For GaAlAs2 (P3m1), the aim is an ionisation energy of 5.24 eV within 0.02 eV. The thickness of a film with (11-20) faces is varied, and each setting is calculated with PBE in VASP 6.6.1. We were able to run the calculations at 4, 6.1, 8.1 and 10.1 Å, and at no other settings.

At 8.1 Å, the starting point, the result is 5.34 eV.

Because the value lies above the target and the direction is not yet known, we add a run at 10.1 Å. It yields 5.25 eV. This lies within the tolerance, which completes the search.